Search over biaxial strain in the (001) plane for a given Fermi velocity of Sn (I4_1/amd)

For Sn (I4_1/amd), the biaxial strain in the (001) plane is varied until the Fermi velocity is within 0.010 ×10⁵ m/s of 13.289 ×10⁵ m/s. The runs use r2SCAN in the unnamed code. No runs can be made at settings other than -1, 0, +1 and +2 %.

Starting at 0 %, the result is 13.380 ×10⁵ m/s. Too high so far. To find out which way to go, a second run is made at +2 %, with the result 13.140 ×10⁵ m/s. A straight line through the last two runs reaches the target at about +0.8 %. The nearest available setting is +1 %, which gives 13.286 ×10⁵ m/s. With this result the target of 13.289 ×10⁵ m/s is met within the tolerance, after three runs in total.

All runs are summarised below in order of execution.

<table>
<tr><th>strain (%)</th><th>mean Fermi velocity (×10⁵ m/s)</th></tr>
<tr><td>0</td><td>13.380</td></tr>
<tr><td>2</td><td>13.140</td></tr>
<tr><td>1</td><td>13.286</td></tr>
</table>